The aim of this search is the pressure that brings the band gap of ZnTe (zinc blende) to 1.91 eV within 0.02 eV. All runs use HSE06@PBE in GPAW. Before these calculations, the structures had been relaxed with PBE. I have set up calculations at 0, 1, 2 and 4 GPa only. Settings between these values are not possible.

At 2 GPa I get 2.13 eV.

The value is too high so far. With only one point the direction is unknown, so next I calculated at 1 GPa and got 2.02 eV.

Drawing a straight line through the last two results, I estimate the target at roughly 0.0 GPa. I ran the closest available setting, 0 GPa, and got 1.90 eV.

With that, the target of 1.91 eV is met within the tolerance, after three runs in total.

The following table gathers the runs discussed above, listed in the sequence in which I performed them.

| pressure (GPa) | band gap (eV) |
|---|---|
| 2 | 2.13 |
| 1 | 2.02 |
| 0 | 1.90 |